The task is to find, among 15 films that contain cadmium, one whose ionisation energy is 8.452 eV within 0.200 eV. The ionisation energy comes from HSE06@PBE calculations in GPAW 26.7.0, run for one candidate at a time. Before these calculations, the structures had been relaxed with PBEsol. The table lists the band gap for each candidate, as obtained in earlier calculations.

```
candidate         crystal structure                    film  band gap (eV)
MgZnCdO3(010)                    Cm                   8.3 Å          2.907
CaCdS2O8(010)                  Amm2                   6.9 Å          5.768
CdSnO3(001)                    C2/m                  14.1 Å          2.274
Zn3Cd2F10(001)                    –  8 Å, Cd at the surface          5.278
Cd2PbS3(100)                   Imm2                   8.4 Å          2.535
MgCd2HgSe4(010)                  Cm                   4.3 Å          2.703
Na2CdSnTe4(100)               I-42m                  12.3 Å          1.382
CdPb3Te4(100)                  C2/m                   7.3 Å          0.766
Cd2TeSe(11-20)                  R3m                  11.1 Å          1.884
CdPbSe2(11-20)                 R-3m                   4.2 Å          2.316
MgCd2Se3(100)                 I-4m2                   6.4 Å          2.599
SrZnCdAs2(11-20)               P3m1                   4.3 Å          1.668
Cd2SnO4(010)                   Pbam                  14.9 Å          1.896
MgZn2CdO4(010)                   Cm                   5.0 Å          3.119
MgZnCd2S4(11-20)               P3m1                  10.0 Å          3.122
```

The choice follows a trend seen in earlier results for films that contain cadmium: those with a larger band gap mostly have a higher ionisation energy as well. The first candidate is Na2CdSnTe4(100), with an ionisation energy of 5.848 eV. The result is below the target, so I moved to a crystal with a larger band gap, namely MgZnCd2S4(11-20) at 3.122 eV. It gives 6.723 eV. The last result lies below the target. Going to a larger band gap, the choice is Zn3Cd2F10(001) with 5.278 eV, giving 8.556 eV. That matches the target within the tolerance, so the search stops with this crystal.